## Which of the crystals of space group I-42m had the wanted effective hole mass

The goal was to find, among 9 crystals of space group I-42m, a crystal with an effective hole mass of 0.27 mₑ, give or take 0.04 mₑ. Candidates were calculated one by one with PBEsol in the unnamed plane-wave code.

Below are the candidates together with their minimum direct gap, as found in earlier calculations.

| candidate | minimum direct gap (eV) |
|---|---|
| LaScGa2O6 | 3.198 |
| BaNa2SiS4 | 2.837 |
| SrTiAl2O6 | 1.705 |
| BaNa2SiSe4 | 2.175 |
| BaNa2SiTe4 | 0.963 |
| CaZr2PbO6 | 3.312 |
| Li2HgSiSe4 | 1.373 |
| GaCd2AgSe4 | 0.318 |
| AlCd2AgSe4 | 0.713 |

This rule held for crystals of space group I-42m in earlier results: those with a larger minimum direct gap mostly had a larger effective hole mass. It shaped the order of the search. The search began with LaScGa2O6, which gave 1.02 mₑ. Since the value was above the target, Li2HgSiSe4 was tried next, with a smaller minimum direct gap of 1.373 eV. The result was 1.27 mₑ. Contrary to the rule of thumb, Li2HgSiSe4 took the value further from the target. The minimum direct gap alone did not decide the outcome, and the search continued. Since the value was above the target, GaCd2AgSe4 was tried next, with a smaller minimum direct gap of 0.318 eV. The result was 0.12 mₑ. A straight line through the last two results put the target at a minimum direct gap of about 0.456 eV. Of the remaining candidates, AlCd2AgSe4 came nearest, with 0.713 eV, and it gave 0.28 mₑ. With that result, the search had found its crystal after four runs.